# Finding the biaxial strain in the plane normal to [111] that gives LiCl (rock salt) a wanted band gap

Using PBE in the unnamed code, the band gap of LiCl (rock salt) is calculated at several values of the biaxial strain in the plane normal to [111] until it comes to 6.18 eV, within 0.02 eV. Only the following settings can be run: -2.5, -2.08, -1.67, -1.25, -0.83, -0.42, 0, +0.83, +1.25, +2.08 and +2.5 %.

At 0 % the result is 6.26 eV.

This is too high, and one run does not show which way to go, so a second run is made at -1.67 %. It gives 6.35 eV.

The linear estimate from the last two runs is about +1.48 %. The nearest setting that can be used is +1.25 %. It gives 6.08 eV.

Between 0 % and +1.25 % the value passes the target, so the next setting is +0.83 %. The result is 6.14 eV.

The best that the available settings offer is +0.83 %, with 6.14 eV, and that is still outside the tolerance. The target 6.18 eV lies between the results for the neighbouring settings 0 % and +0.83 %. A straight line through those two results crosses the target at about +0.55 %.

For reference, here are the runs described above, listed in the order they were done.

```
strain (%)  band gap (eV)
0                    6.26
-1.67                6.35
1.25                 6.08
0.83                 6.14
```